At what share of Lu replaced by La does the lattice parameter a of CsLuS2 (R-3m) equal 4.337 Å to within 0.020 Å? This is determined by PET-OMat-S calculations in UPET 0.3.1. Runs can be performed at 0, 33.3, 66.7 and 100 %, and at no other setting.

The first run, at 0 %, gives 4.023 Å. With 66.7 %, the next run gives 4.242 Å. This setting was chosen because the first run, made at the outermost available setting, gave a value below the target, which leaves settings on one side only. From the last two runs a linear estimate gives about 96 %, so the next run is at 100 %, the nearest setting to it. It returns 4.351 Å. With this result the target of 4.337 Å is reached within the tolerance, and the search stops.

Every run from the preceding description appears in the table below, in sequence.

| share replaced (%) | a (Å) |
|---|---|
| 0 | 4.023 |
| 66.7 | 4.242 |
| 100 | 4.351 |